The question here is which of 11 crystals of four elements has a band gap of 0.500 eV, within 0.040 eV. The band gap is calculated with PBEsol in Quantum ESPRESSO 7.5, for one candidate at a time.

The formation energy of each candidate is already known from earlier calculations and is listed in the following table.

| candidate | structure | formation energy (eV/atom) |
|---|---|---|
| Sc2AlGaN4 | Pmmm | -1.3065 |
| Nb2AlCoS2 | Pm | -0.7365 |
| Fe2Co3Ni3Pd | P31m | 0.0438 |
| Ga4CdSnO8 | F-43m | -1.6473 |
| AlSb6As3P4 | R3m | 0.1208 |
| VCu3SeS3 | R3m | -0.5955 |
| Al2GaIn4P7 | R3m | -0.3148 |
| SrTiGaIr | F-43m | -0.1378 |
| Y2AlCu3O6 | C2/m | -2.2590 |
| YTlCdN2 | Pmm2 | -0.1215 |
| YNbPb2O6 | P4/mmm | -2.1928 |

Earlier results for crystals of four elements show that those with a higher formation energy mostly have a smaller band gap. This guides the choice among the candidates.

1. The search starts with YTlCdN2, and the result is 0.000 eV.
2. This is too low, so a crystal with a lower formation energy comes next: Nb2AlCoS2, whose formation energy is -0.7365 eV/atom. It gives 0.000 eV.
3. To raise the result, a crystal with a lower formation energy is chosen, namely Ga4CdSnO8 at -1.6473 eV/atom, and it yields 0.495 eV.

The value lies within the tolerance, so this is the crystal the search was meant to find.